This section describes a search for the strain along [010] under uniaxial stress at which the calculated maximum zone-centre phonon frequency without LO shift of Sc5InN6 (P2/m) equals 652.95 cm⁻¹ within 0.90 cm⁻¹. All runs used r2SCAN as implemented in the unnamed plane-wave code. Runs are available at -2, -1, 0, +1 and +2 % and at no other settings.

At +2 %, the calculated value is 644.47 cm⁻¹. Since the first run was made at an extreme setting and the value obtained was too low, the remaining settings all lie on one side. Of these, 0 % is the next, and it gives 652.81 cm⁻¹. This meets the target within the tolerance, and the search is therefore complete.